We sought the share of S replaced by Se at which the effective hole mass of ZrS2 (single layer) reaches 0.190 mₑ, within 0.001 mₑ, using PBE calculations in VASP 6.6.1. Runs are available at 0, 25, 50, 75 and 100 % and at no other settings.

The first run, at 75 %, gives 0.188 mₑ. The value falls short of the target. To establish the direction of change, we ran a second calculation at 25 %, which yields 0.235 mₑ. The results at 25 % and 75 % enclose the target. A run at the intermediate setting 50 % gives 0.191 mₑ. This lies within the tolerance, and the search ends here.